At which pressure does the minimum direct gap of SrBi2O6 (P-31m) come to 3.180 eV, within 0.010 eV? I settle this with HSE06 calculations in the unnamed code. The geometries had been relaxed with r2SCAN before I ran these calculations. The set of settings I can compute is fixed to 0, 3, 6, 9 and 12 GPa, and no other setting can be checked.

I begin with a run at 0 GPa and obtain 2.913 eV. 3 GPa is my second choice: the first run sat at one end of the available settings and returned a value that was too low, so the remaining options all lie on one side. The run with 3 GPa gives 3.005 eV.

From a straight line through the last two results, I expect the target near 8.7 GPa. At 9 GPa, the nearest setting I can use, the result is 3.137 eV. The linear estimate from the last two runs is about 11.0 GPa. The closest setting is 12 GPa. It gives 3.186 eV. That meets the target of 3.180 eV within the tolerance, and the search ends after four runs.